You want to know what strain along [0001] under uniaxial stress brings the volume per atom of GaIn5P6 (P3m1) to 24.85 Å³, give or take 0.02 Å³. I find out with PET-OMat-S+D3(BJ) in UPET. The available runs cover -1.5, -0.75, 0, +0.75 and +1.5 %, with nothing in between.

Starting at -1.5 %, I get a value of 24.47 Å³. The value so far is too low. Since stretching a crystal usually gives it more volume, I move to 0 %, which gives 24.66 Å³. A straight line through the last two runs reaches the target at about +1.50 %. The nearest setting available is +1.5 %, and it gives 24.86 Å³. This lies within the tolerance, so I stop the search.